The search seeks, among 11 crystals that contain tin, one with a longitudinal speed of sound of 4.300 km/s to within 0.080 km/s, calculating each candidate in turn with WC in SIESTA 5.4.2. For each candidate, the mean nearest-neighbour distance from earlier calculations is as follows.

```
candidate          mean nearest-neighbour distance (Å)
ZnSnSb2 (I-42d)                                  2.703
MgSnAs2 (I-42d)                                  2.632
LaSn2Pb (P4/mmm)                                 3.402
Si2SnO6 (C2)                                     1.675
SnO (rock salt)                                  2.529
AlCuSn (Ima2)                                    2.648
GeSn (wurtzite)                                  2.664
Ba2ZrSnO6 (Fm-3m)                                2.256
Si5Sn3 (P-43m)                                   2.479
CuSn4 (Ccce)                                     2.778
GeSn (P3m1)                                      2.647
```

Earlier results for crystals that contain tin show that those with a larger mean nearest-neighbour distance mostly have a lower longitudinal speed of sound, which guides the choice of candidates.

For GeSn (wurtzite), the first candidate, the longitudinal speed of sound comes out as 4.104 km/s.

Since the value is too low, SnO follows, with its smaller mean nearest-neighbour distance of 2.529 Å. The result is 4.704 km/s.

From the last two results, a linear estimate gives a mean nearest-neighbour distance of about 2.620 Å. The closest candidate left is MgSnAs2 (2.632 Å), which gives 4.258 km/s.

This meets the target of 4.300 km/s within the tolerance, so the crystal is the one looked for.